Target minimum direct gap among crystals of space group R-3m

The task is to find, among 13 crystals of space group R-3m, a crystal with a minimum direct gap of 3.78 eV, within 0.20 eV. Candidates are calculated one at a time with HSE06 in the unnamed code. Prior to these calculations, the structures were relaxed with r2SCAN. Each candidate is listed below with its mean atomic mass, which is already known.

\begin{tabular}{lr}
\hline
candidate & mean atomic mass (u) \\
\hline
GeSn4Te5 & 118.55 \\
RbBiO2 & 81.61 \\
SnPbSe2 & 120.96 \\
CdCN2 & 38.11 \\
HgPb3Se4 & 142.26 \\
Zr4HfO10 & 46.89 \\
KYS2 & 48.03 \\
LuCuO2 & 67.63 \\
Li5NCl2 & 14.95 \\
Zr3Ge3N8 & 43.12 \\
ZnCdO2 & 52.45 \\
AlAgO2 & 41.71 \\
ScInN2 & 46.95 \\
\hline
\end{tabular}

Earlier results for crystals of space group R-3m show that a higher mean atomic mass mostly comes with a smaller minimum direct gap. This trend guides the choice of candidates.

First, SnPbSe2 is calculated. Its minimum direct gap is 0.21 eV. This is below the target, so the next candidate has a lower mean atomic mass: CdCN2, with a mean atomic mass of 38.11 u. It gives 3.70 eV. The search ends here, since this crystal meets the target within the tolerance.